To find the share of Se replaced by Te at which MgSe (rock salt) has a longitudinal speed of sound of 5.519 km/s (within 0.050 km/s), I ran a series of HSE06 calculations in the unnamed plane-wave code. It should be said that the calculations are restricted to 0, 16.7, 66.7, 83.3 and 100 %.

At 83.3 %, the calculation gives 4.555 km/s. That is too low, and a single run does not show which way to go, so the next run was at 66.7 %. It gave 4.693 km/s.

Since the previous step helped but did not suffice, 0 % was tried next and gave 5.496 km/s. That is close enough to the target of 5.519 km/s, and the search concludes after three runs.